Using PBEsol in VASP, the density of VCo2Ni (R-3m) is calculated at several values of the share of V replaced by Ta until it comes to 11.609 g/cm³, within 0.200 g/cm³. Possible runs are restricted to the settings 0, 33.3, 66.7 and 100 %.

Run 1 is at 33.3 %. It gives 10.265 g/cm³.

The result lies below the target. To find the direction, a second point is calculated at 100 %. It gives 12.754 g/cm³.

From the last two results, a straight line meets the target at roughly 69 %. The run at 66.7 %, the closest available, gives 11.531 g/cm³.

That is close enough to the target 11.609 g/cm³, and the search ends after three runs.